The aim here is to find the strain along [001] under uniaxial stress at which the volume per atom of BaZrN2 (P4/nmm) reaches 17.957 Å³, within 0.020 Å³. The calculations use r2SCAN+rVV10 in VASP. Calculations were possible only at -1.5, 0, +1.5 and +3 %.

Our first run is at 0 %, and it comes out at 18.103 Å³. The value so far is too high. Since stretching a crystal usually gives it more volume, the next setting should lie on the side that corrects this, so we try -1.5 %, which gives 17.971 Å³. Since the result now agrees with the target within the tolerance, no further runs are needed.